Which of 13 crystals that contain indium has a maximum atomic spin moment of 6.8 μB, within 0.2 μB, is settled here by calculating the candidates one after another with PBE+U in VASP.

For each candidate, the volume per atom is already known from earlier calculations and is given in the following table.

```
candidate             volume per atom (Å³)
HfInNiF7 (Cmcm)                      14.85
Zn2InFeO5 (P6_3/mmc)                 12.45
V2Al2In2O9 (Pbam)                    12.14
In4Fe2O9 (Pbam)                      13.71
Eu2In8Co (P4/mmm)                    25.17
BaInCo4O7 (Cmc2_1)                   13.49
RbMn2InF10 (Pmma)                    14.18
VInSi2O6 (C2/c)                      12.32
Rb2InFeF6 (Fm-3m)                    19.07
Eu2In16Pt3Rh4 (Cmmm)                 22.63
GaInNi2O5 (P6_3/mmc)                 11.92
Ba2InNiO5 (Fmmm)                     16.01
Sc2V3InO9 (P6_3cm)                   12.02
```

For crystals that contain indium, earlier results indicate that a larger volume per atom usually comes with a larger maximum atomic spin moment. The search uses this as a guide.

Starting with HfInNiF7, the calculation gives 1.9 μB. To bring the value up, the next candidate is Eu2In8Co, whose volume per atom is larger at 25.17 Å³. The result is 6.7 μB. The tolerance is satisfied, which identifies this crystal as the one the search was looking for.